For PbS (rock salt), the share of S replaced by Se is varied until the volume per atom is within 0.100 Å³ of 28.527 Å³. All runs use SevenNet-0 in SevenNet 0.13.0. No runs are provided outside the set 0, 25, 50, 75 and 100 %.

The first run, at 75 %, gives 29.328 Å³.

Above target, direction unknown. Next run at 25 %: 27.849 Å³.

Fitting a straight line to the last two results puts the target near 48 %. The run at 50 %, the closest available setting, gives 28.569 Å³.

This value meets the target within the tolerance, and the search is finished after three runs.